Take PbBi2Te4 (I-4m2). We change its pressure until the density is 8.27 g/cm³, within 0.05 g/cm³. The calculations are MACE-MPA-0, done in MACE 0.3.16. Nothing between the listed points is computed. The available settings are 0, 1.5, 3 and 6 GPa.

At 0 GPa, the first run gives 7.33 g/cm³. The value came out too low. What we know is that pressure raises the density. So 1.5 GPa is the sensible next step. It gives 7.62 g/cm³. The last two runs define a straight line. That line reaches the target around 4.9 GPa. So we go to 6 GPa, which gives 8.26 g/cm³. That is close enough to the target. The search took three runs.